Screening crystals of space group Pmn2_1 that contain carbon for a target formation energy

Among 9 crystals of space group Pmn2_1 that contain carbon, one with a formation energy of 0.5355 eV/atom, within 0.0300 eV/atom, was sought. Candidates were calculated one after another with PBEsol, using the unnamed plane-wave code.

Values of volume per atom from earlier calculations were available for all candidates and are given below.

| candidate | volume per atom (Å³) |
|---|---|
| VWC | 11.433 |
| FeSbTeC | 18.745 |
| FeIrTeC | 14.733 |
| Ge7C | 19.749 |
| MnCoTeC | 13.589 |
| GePb2C | 24.305 |
| GeSn2C | 21.372 |
| MnCoSeC | 11.998 |
| FeCoTeC | 13.200 |

Earlier results for crystals of space group Pmn2_1 that contain carbon showed that those with a larger volume per atom mostly had a higher formation energy, and this guided the choice of candidates. Ge7C was calculated first. Its formation energy was 0.3293 eV/atom. A candidate with a larger volume per atom was needed because the result was too low. GeSn2C, with 21.372 Å³, gave 0.5405 eV/atom. This crystal matched the target of 0.5355 eV/atom, and the search was ended after two runs.